# Search for the biaxial strain in the (110) plane that yields a target volume per atom in W (bcc)

This search addresses the biaxial strain in the (110) plane at which W (bcc) attains a volume per atom of 16.33 Å³ (tolerance 0.01 Å³), using SevenNet at the SevenNet-0 level. The accessible settings were limited to 0, +0.75, +1.5 and +2.25 %, and no intermediate values were considered.

At 0 %, a value of 16.23 Å³ is obtained. The value obtained so far was too low. Since stretching a crystal usually gives it more volume, the search was moved to +0.75 %, where 16.27 Å³ was obtained. The last step went in the right direction but not far enough, so +1.5 % is tried next, giving 16.33 Å³. With this value, the target of 16.33 Å³ is reached within the tolerance after three runs, and the search was stopped.